Matching a required ionisation energy among films with (11-20) faces

Goal: an ionisation energy of 5.9 eV, within 0.1 eV, among 10 films with (11-20) faces. Candidates are run singly with HSE06 in VASP 6.6.1. Geometries come from an earlier relaxation with r2SCAN.

For each candidate, the band gap is available from earlier calculations. The values are as follows.

| candidate | crystal structure | film | band gap (eV) |
|---|---|---|---|
| BeCdHgSe3(11-20) | P3m1 | 6.1 Å | 2.323 |
| GaInAs2(11-20) | P3m1 | 8.3 Å | 1.887 |
| Al4Sb3As(11-20) | R3m | 10.7 Å | 1.194 |
| CdHgTeS(11-20) | P3m1 | 6.6 Å | 2.152 |
| ZnHg4Te5(11-20) | R3m | 6.8 Å | 1.522 |
| Al2PN(11-20) | R3m | 3.5 Å | 3.623 |
| LaLuO3(11-20) | P3m1 | 7.5 Å | 3.863 |
| GaInSb2(11-20) | R3m | 9.1 Å | 1.248 |
| InBiTe2(11-20) | R-3m | 9.0 Å | 0.556 |
| InSb(11-20) | wurtzite | 9.2 Å | 1.614 |

Earlier results for films with (11-20) faces mostly pair a larger band gap with a higher ionisation energy. The next candidate is chosen on that basis.

Starting with InBiTe2(11-20), the calculated ionisation energy is 4.3 eV.

The value is too low. BeCdHgSe3(11-20), whose band gap is larger at 2.323 eV, gives 6.3 eV.

Linear estimate: band gap near 1.970 eV. The nearest remaining candidate, GaInAs2(11-20) at 1.887 eV, gives 5.5 eV.

A straight-line estimate gives a band gap of about 2.105 eV. Of the remaining candidates, CdHgTeS(11-20) at 2.152 eV is nearest. Result: 6.1 eV.

Search closed without a match after four runs. The results so far and the search rule indicate that the wanted crystal should have a band gap between 1.887 eV and 2.152 eV. None of the untried candidates falls in that interval. Closest result: CdHgTeS(11-20), at 6.1 eV.